At which biaxial strain in the (001) plane does the mean nearest-neighbour distance of InBP2 (P-4m2) reach 2.179 Å, within 0.002 Å? This is answered by calculations with PBE+D4 in VASP. Runs can be carried out at 0, +1, +2 and +3 %, and at no other setting.

The first run, at 0 %, gives 2.164 Å. So far the value is too low. It is known that stretching a crystal usually moves its atoms apart. The search therefore moves to +1 %, with the result 2.175 Å. Since the last step did not go far enough, the search proceeds to +3 %, where the result is 2.196 Å. The results at +1 % and +3 % bracket the target. A run at +2 %, between them, gives 2.186 Å. The search ends without a match. Between the neighbouring settings +1 % and +2 % the result passes the target of 2.179 Å, yet both results lie outside the tolerance. +1 % comes closest, at 2.175 Å. Linear interpolation puts the target at about +1.4 %.